The task is to find, among 15 crystals that contain sulfur, a crystal whose mean nearest-neighbour distance is 2.57 Å, within 0.02 Å. Each candidate is calculated in turn with r2SCAN+rVV10 as implemented in VASP. Each candidate's mean atomic mass is available beforehand and is shown below.

| candidate | structure | mean atomic mass (u) |
|---|---|---|
| W3Te5S | Cm | 135.7 |
| LaLuS2 | P4/mmm | 94.5 |
| LiNbS3 | P4mm | 39.2 |
| NbS2 | P6_3/mmc | 52.3 |
| TiS2 | R3m | 37.3 |
| ReMoTe3S | P3m1 | 116.2 |
| NbMoS4 | P-6m2 | 52.8 |
| Sn4Se3S | Pm | 93.0 |
| BiSBr | Pnma | 107.0 |
| AlGaTeS2 | Imm2 | 57.7 |
| Pb4Sb2Te2S5 | R-3m | 114.4 |
| ScS | rock salt | 38.5 |
| MnTeS | P-6m2 | 71.5 |
| ZnS | rock salt | 48.7 |
| MgZn2CdSeS3 | Cm | 55.3 |

For crystals that contain sulfur, earlier results indicate that the mean nearest-neighbour distance is mostly larger when the mean atomic mass is higher. The search makes use of this.

We start with Sn4Se3S, which gives 2.71 Å. With the result above the target, we continue with MnTeS, whose mean atomic mass is lower at 71.5 u. It gives 2.57 Å. This crystal matches the target of 2.57 Å within the tolerance and is the one that was looked for.